Setting the volume per atom of C (diamond) through the share of C replaced by Si

For C (diamond), the share of C replaced by Si is sought at which the volume per atom comes to 16.6 Å³ within 0.7 Å³. The runs use Tersoff in LAMMPS. Calculations are available only at the following settings: 0, 37.5, 50, 87.5 and 100 %.

The run at 100 % comes first and gives 20.0 Å³. A value that is too high at an extreme setting leaves one direction open. The search moves to 87.5 %, which gives 17.0 Å³. With this value inside the tolerance, the search is complete after two runs.